The longitudinal speed of sound of crystals of space group P4/mmm and the choice of a crystal

Here the search runs over 11 crystals of space group P4/mmm. The aim is a longitudinal speed of sound of 4.7 km/s, within 0.1 km/s, and each candidate is calculated separately with PBEsol in VASP 6.6.1. We begin from the mean nearest-neighbour distance of the candidates, available from earlier calculations and listed below.

```
candidate  mean nearest-neighbour distance (Å)
CsMg4P3                                  2.710
CdPt                                     2.837
AlNi                                     2.479
BaSrBiCl                                 3.305
BaCaS2                                   3.021
Ba2ScTaO6                                2.183
CdCoO2                                   2.226
Sc5InN6                                  2.224
KAgCl2                                   2.892
YMg2SbC                                  2.443
TaCo2Rh                                  2.598
```

The choice is guided by what earlier results show for crystals of space group P4/mmm: a larger mean nearest-neighbour distance usually comes with a lower longitudinal speed of sound.

1. The search starts with CdPt. Its longitudinal speed of sound is 4.0 km/s.
2. Since the value is too low, the next candidate is CsMg4P3, with a smaller mean nearest-neighbour distance of 2.710 Å. Its result is 4.7 km/s.

Its result lies within the tolerance of the target, so this is the crystal sought, found after two runs.